The question here is at which share of Hf replaced by Sn the mean nearest-neighbour distance of ZrHf3Se8 (single layer) comes within 0.002 Å of 2.692 Å. I answered it with PBE calculations in VASP 6.6.1. Calculations are possible at 0, 33.3, 66.7 and 100 % only, and at no other setting.

My first run was at 66.7 %, and the result is 2.706 Å. Too high, but from one run alone I could not tell which way to move. A second run at 100 % gives 2.732 Å. A straight line through the last two runs reaches the target at about 49 %. The nearest setting available is 33.3 %, which gives 2.697 Å. Not yet far enough, though in the right direction. At 0 % the result is 2.686 Å. No available setting meets the target. The results for the neighbouring settings 0 % and 33.3 % enclose 2.692 Å, yet both fall outside the tolerance. I list 33.3 % as the closest, with 2.697 Å, and linear interpolation between the two gives about 18 %.